Which of the crystals that contain germanium has the mean nearest-neighbour distance we want?

We search 11 crystals that contain germanium for one with a mean nearest-neighbour distance of 1.74 Å, allowing 0.03 Å either way. Each candidate is calculated on its own, with SG4 in VASP. The mean atomic mass is already known for every candidate. Here it is:

```
candidate,mean atomic mass (u)
ZnCu2GeSe4 (I-4),73
SrNi2Ge2 (I4/mmm),70
ZrTa3Si3Ge (Pm),99
MgGeBi2 (I-42d),129
V2GeC (P6_3/mmc),47
ZnCu2GeTe4 (Ama2),97
TaV2MoGe2 (P4mm),87
Cd2GeSnP4 (P1),68
Cd2GeSnP4 (I-4),68
GeO2 (P3_121),35
MgGeN2 (I-42d),31
```

Earlier results tell us something useful about crystals that contain germanium: when the mean atomic mass is higher, the mean nearest-neighbour distance is mostly larger as well. This guides which candidate we pick. For ZrTa3Si3Ge, the first one we try, the mean nearest-neighbour distance is 2.52 Å. That is too high, so next we try a crystal with a lower mean atomic mass: GeO2, whose mean atomic mass is 35 u. It gives 1.75 Å. This is the one we were after, with the target of 1.74 Å met, and the search ends after two runs.